# Finding a target maximum atomic spin moment among crystals of space group Imm2

The goal is a maximum atomic spin moment of 0.26 μB, within 0.04 μB. The candidates are 9 crystals of space group Imm2. We calculate them one after the other with PBE+D3(BJ), using VASP.

For each candidate, the volume per atom is known from earlier work. Here are the values.

```
candidate  volume per atom (Å³)
V2TeS3                     18.1
VSeBrCl                    23.3
VBrClO                     19.5
VSBrCl                     22.4
ReWTeSe3                   21.1
V3WS8                      16.7
Cd3Cu5O8                   12.7
ReSeS                      18.6
VTeBrCl                    24.8
```

Earlier results for crystals of space group Imm2 show a pattern. Those with a larger volume per atom mostly have a larger maximum atomic spin moment. This guides our choice.

The search begins with VTeBrCl, which gives 1.82 μB.

The result is too high. Next comes a crystal with a smaller volume per atom. We take Cd3Cu5O8 (12.7 Å³) and get 0.28 μB.

This is the crystal we were looking for.